## A search among crystals that contain niobium for a prescribed band gap

Which of 10 crystals that contain niobium has a band gap of 1.6 eV, within 0.1 eV? To answer this, the band gap is calculated candidate by candidate at the r2SCAN+D3(BJ) level using the unnamed plane-wave code. Structural relaxation was carried out beforehand at the r2SCAN level. The mean atomic mass, already known for every candidate, is listed below.

\begin{tabular}{lr}
\hline
candidate & mean atomic mass (u) \\
\hline
LaNbS4 (I4\_1/a) & 60 \\
Cs3NbO8 (I-42m) & 52 \\
LiNbO3 (R3c) & 30 \\
NbGa2SbO8 (Cm) & 40 \\
Sc2NbSbO8 (Cm) & 36 \\
Nb2Mo3 (C2/m) & 95 \\
LaNbO4 (I4\_1/a) & 49 \\
Na3NbO8 (I-42m) & 24 \\
Rb3NbO8 (I-42m) & 40 \\
LaNbSe4 (I4\_1/a) & 91 \\
\hline
\end{tabular}

Among crystals that contain niobium, previous calculations show that a higher mean atomic mass generally accompanies a smaller band gap. The selection is informed by this correlation.

We begin with LaNbSe4, for which the band gap is 1.1 eV.

As this falls short of the target, a crystal with a lower mean atomic mass is chosen next: LaNbS4, with 60 u, which gives 1.6 eV.

The target is reproduced within the tolerance, and this crystal is accordingly selected.